Which of 14 crystals of space group P4_2/mnm has a formation energy of −1.439 eV/atom, within 0.100 eV/atom? The formation energy is calculated for one candidate at a time with PBE in VASP 6.6.1.

From earlier calculations, the volume per atom values are as follows.

| candidate | volume per atom (Å³) |
|---|---|
| HfO2 | 12.7 |
| VNi4As2 | 12.9 |
| ZnSe | 24.9 |
| ErNi4P2 | 12.8 |
| TiO2 | 10.7 |
| Nb4Mn5Mo6 | 14.9 |
| CrIn2Tl | 23.7 |
| MnGa2Ge | 16.6 |
| Li3AuO3 | 10.9 |
| VO2 | 10.0 |
| TmFe4P2 | 12.5 |
| LaNi4As2 | 15.1 |
| YCr4Si2 | 14.3 |
| ZrO2 | 13.1 |

For crystals of space group P4_2/mnm, previous results link a larger volume per atom to a higher formation energy in most cases, which informs the next choice. Run 1 is LaNi4As2. Its formation energy is −0.577 eV/atom. The value is above the target, so TmFe4P2 comes next. Its volume per atom, 12.5 Å³, is smaller, and its result is −0.714 eV/atom. The result exceeds the target. Next is a crystal with a smaller volume per atom, TiO2 (10.7 Å³), which gives −3.040 eV/atom. Since the value is below the target, a candidate with a larger volume per atom follows: Li3AuO3, at 10.9 Å³. Result: −1.422 eV/atom. The target value −1.439 eV/atom is met by this crystal, and the search stops.